Aim of this experiment: find, among 13 films with (11-20) faces, one with an ionisation energy of 5.325 eV (tolerance 0.050 eV). Method: LDA in CP2K, one candidate after the other. Earlier calculations already give the band gap for every candidate. These values are collected in the following table.

| candidate | crystal structure | film | band gap (eV) |
|---|---|---|---|
| GeSnTeS(11-20) | R3m | 4.2 Å | 0.9 |
| In2AsP(11-20) | P3m1 | 4.2 Å | 1.8 |
| MgSnN2(11-20) | R3m | 6.8 Å | 0.4 |
| AlGaB2N4(11-20) | P3m1 | 4.3 Å | 1.5 |
| CdGeO3(11-20) | R-3c | 5.3 Å | 1.3 |
| Si2Ge(11-20) | P3m1 | 3.9 Å, H-capped | 2.2 |
| GeTe(11-20) | – | 10 Å, Ge at the surface | 0.6 |
| Hg2AsI(11-20) | R3m | 8.9 Å | 1.2 |
| AlGaSbP(11-20) | R3m | 4.1 Å | 1.7 |
| Ga2AsP(11-20) | R3m | 7.8 Å | 1.0 |
| Ge3Sn2Te5(11-20) | – | 10 Å, Sn at the surface | 0.3 |
| ZnCdTe2(11-20) | P3m1 | 4.4 Å | 2.6 |
| Zn3Cd2Se2S3(11-20) | R3m | 7.9 Å | 2.0 |

For films with (11-20) faces, earlier results indicate that the ionisation energy is mostly higher when the band gap is larger. The next candidate is chosen with this in mind. We begin with GeTe(11-20). Result: 4.974 eV. We are below the target and go to a larger band gap: the calculation for Ga2AsP(11-20), with a band gap of 1.0 eV, yields 5.212 eV. Linear estimate from the last two points: a band gap of about 1.2 eV. The closest remaining candidate is Hg2AsI(11-20), at 1.2 eV, and it yields 5.301 eV. The search is complete: this is the crystal we were after, found after three runs.